### Search over share of Ge replaced by Si for a target density of BeGeAsP (Pm)

The aim is to find the share of Ge replaced by Si at which BeGeAsP (Pm) has a density of 3.91 g/cm³, within 0.03 g/cm³. Each run is a SevenNet-0 calculation in SevenNet. The available settings are 0, 25, 50 and 75 %, and runs at any other setting are not possible.

A first calculation at 50 % yields 3.73 g/cm³. The value is too low, and a single point gives no direction. A second run at 25 % gives 3.92 g/cm³. This matches the target within tolerance. Two runs in total.